# Looking through crystals that contain calcium for a given shear modulus

Among 12 crystals that contain calcium, which one reaches a shear modulus of 27 GPa within 3 GPa? The shear modulus is calculated for a single candidate at a time, using SevenNet-0 in SevenNet 0.13.0.

The table below gives the volume per atom for each candidate, as obtained in earlier calculations.

| candidate | volume per atom (Å³) |
|---|---|
| Ca2HfRuO6 (C2/m) | 12.48 |
| CaSnS2 (R-3m) | 24.80 |
| CaTa2SnO7 (Imma) | 13.67 |
| CaMg2CdTe4 (Cm) | 37.47 |
| Ca3PF3 (Pm-3m) | 21.66 |
| CaTiO3 (cubic perovskite) | 11.76 |
| CaAgAs (P6_3/mmc) | 22.62 |
| Ca2PbH6 (P-3m1) | 13.36 |
| Ca2LaRuO6 (C2/m) | 14.22 |
| CaRuO3 (Cmcm) | 11.51 |
| Ca2PbCl6 (P-3m1) | 26.88 |
| CaZr4O8 (R-3m) | 15.60 |

Previous results for crystals that contain calcium point to a simple trend, in which those with a larger volume per atom mostly have a lower shear modulus. The choice of candidates follows this trend.

Our first choice is CaTa2SnO7. Its shear modulus is 80 GPa.

To bring the result down, we choose Ca2PbCl6, whose volume per atom is larger at 26.88 Å³. The calculation gives 11 GPa.

A linear estimate from the last two results places the target near a volume per atom of 23.82 Å³. The closest remaining candidate is CaSnS2, at 24.80 Å³, which gives 25 GPa.

This is the crystal we were looking for, and the search ends here.